The target is a minimum direct gap of 3.8 eV, within 0.1 eV, among 12 crystals of three elements. Calculations with TASK in VASP 6.6.1 were done for one candidate at a time. The crystal structures had already been relaxed with r2SCAN before these calculations were done. The mean atomic mass of each candidate is already known and is listed in the table below.

```
candidate     structure  mean atomic mass (u)
LuTa3O9            Pnma                  66.3
AlGa4Sb5          I-4m2                  91.5
Ca4Bi2O          I4/mmm                  84.9
YTa3O9             Pnma                  59.7
TiZnF6              R-3                  28.4
AlCuO2         P6_3/mmc                  30.6
ZrRuTe     half-Heusler                 106.6
Al3SbAs2          I-4m2                  58.8
HfGeO4           I4_1/a                  52.5
K3AsS4            I-42m                  40.1
RbNbO3             P4mm                  45.3
TaZn2N3            C2/m                  59.0
```

In earlier results for crystals of three elements, the mean atomic mass and the minimum direct gap mostly move in opposite directions, with a higher mean atomic mass going with a smaller minimum direct gap, and this guided the choice. I began with HfGeO4, which gives 5.9 eV. The value is above the target, so the next candidate has a higher mean atomic mass. This is Ca4Bi2O (84.9 u), which gives 2.2 eV. A linear estimate based on the last two results suggests a mean atomic mass of about 70.9 u. Of the remaining crystals, LuTa3O9 (66.3 u) lies nearest to this, and its result is 3.7 eV. This meets the target: LuTa3O9 gives 3.7 eV, after three runs altogether.